Screening crystals of space group P4/mmm that contain nitrogen for a given Debye temperature

The question is which of 9 crystals of space group P4/mmm that contain nitrogen has a Debye temperature within 10 K of 542 K. Calculations with PET-OMat-S in UPET are made for one candidate after another.

The following table lists the mean atomic mass, which is known for every candidate.

| candidate | mean atomic mass (u) |
|---|---|
| TiVN2 | 31.7 |
| Mn6FePtN2 | 60.9 |
| ZrVN2 | 42.5 |
| Na2CaIN | 45.4 |
| HfVN2 | 64.4 |
| HfCrN2 | 64.6 |
| Mg3BN3 | 18.0 |
| HfRuN2 | 76.9 |
| Sc3InN4 | 38.2 |

Within crystals of space group P4/mmm that contain nitrogen, earlier results show a trend. Those whose mean atomic mass is higher mostly have a Debye temperature that is lower. This trend guides which candidate is taken next. TiVN2 is calculated first. The result is 826 K. Since the result is too high, HfVN2 is chosen next for its higher mean atomic mass of 64.4 u. It yields 547 K. With this result, the target of 542 K is met within the tolerance. The crystal sought has thus been found.